Suppose we want a crystal with a band gap of 5.5 eV, give or take 0.2 eV, among 9 films that contain lanthanum. We calculate the band gap of the candidates one by one with HSE06, using the unnamed code.

The table below lists the mean nearest-neighbour distance for each candidate, taken from earlier calculations.

```
candidate         crystal structure    film  mean nearest-neighbour distance (Å)
La2SeNF(110)                   C2/m  15.1 Å                                 2.45
LaTaO4(110)                  Cmc2_1   7.6 Å                                 1.98
La2MgHfO6(11-20)                R-3   5.7 Å                                 2.06
La2MgMnO6(11-20)                R-3  11.0 Å                                 1.98
LaBiO4(001)                    C2/c  10.3 Å                                 2.11
LaAs2(001)                   P2_1/c  15.2 Å                                 2.67
LaNbO4(101)                  I4_1/a  14.6 Å                                 1.94
LaZnPO(100)                  P4/nmm  10.0 Å                                 2.35
LaBiTeO2(100)                  I4mm   6.1 Å                                 2.44
```

A useful guide here comes from earlier results for films that contain lanthanum. In these, a larger mean nearest-neighbour distance is mostly found together with a smaller band gap, and we chose candidates accordingly.

The first candidate is LaBiO4(001), and its band gap comes out as 2.3 eV. Since we are below the target, we look for a smaller mean nearest-neighbour distance. For LaNbO4(101) it is 1.94 Å, and the result is 5.4 eV. That matches the target of 5.5 eV, and so this crystal is the one sought. The search took two runs in total.